Computational search for a given maximum zone-centre phonon frequency without LO shift in crystals of space group P6/mmm

Among 12 crystals of space group P6/mmm, one with a maximum zone-centre phonon frequency without LO shift of 135.4 cm⁻¹, within 30.0 cm⁻¹, is sought. The maximum zone-centre phonon frequency without LO shift is calculated for one candidate at a time at the PBEsol level with the unnamed code.

The mean nearest-neighbour distance of each candidate, as known from earlier calculations, is listed in the following table.

```
candidate  mean nearest-neighbour distance (Å)
LaIr5                                    2.709
TiCu2                                    2.452
Mn3Ge2Pb                                 2.503
NbAu2                                    2.689
ZrCo3B2                                  2.167
TaB2                                     1.995
NiC6                                     1.548
Ti                                       2.671
LiPt5                                    2.696
ThAu2                                    2.900
SrGa2Pt3                                 2.675
TiP2                                     2.495
```

For crystals of space group P6/mmm, it is known from earlier results that the maximum zone-centre phonon frequency without LO shift is mostly lower where the mean nearest-neighbour distance is larger. This relation is applied when candidates are chosen. Calculation of the first candidate, NiC6, gives 1491.5 cm⁻¹. The result lies above the target, and the next candidate is therefore ThAu2, whose mean nearest-neighbour distance is larger at 2.900 Å. A value of 146.0 cm⁻¹ is obtained. With this value, the target of 135.4 cm⁻¹ is reached, and this crystal was taken as the answer after two runs.